This page tracks a search for the strain along [001] under uniaxial stress that brings the electronic permittivity of BaSrTi2O6 (Amm2) to 6.474 within 0.040, with each run done in VASP at the PBEsol level. Only the settings -4.5, -3, -1.5 and 0 % are available for runs, so the search is limited to these.

The search begins at 0 %, where the value is 6.172. Since the extreme setting we began with gave a value that was too low, the search could only proceed in one direction. Running -1.5 % next gave 6.366. The linear estimate from the last two runs is about -2.3 %. The closest setting we can use is -3 %, which yields 6.547. We have to stop here without a match. The settings -3 % and -1.5 % sit next to each other, and their results bracket the target of 6.474, but both miss it by more than the tolerance allows. The better one is -3 %, at 6.547, and a straight line between them crosses the target near -2.4 %.

The runs discussed so far are summarised below, from first to last.

| strain (%) | electronic relative permittivity |
|---|---|
| 0 | 6.172 |
| -1.5 | 6.366 |
| -3 | 6.547 |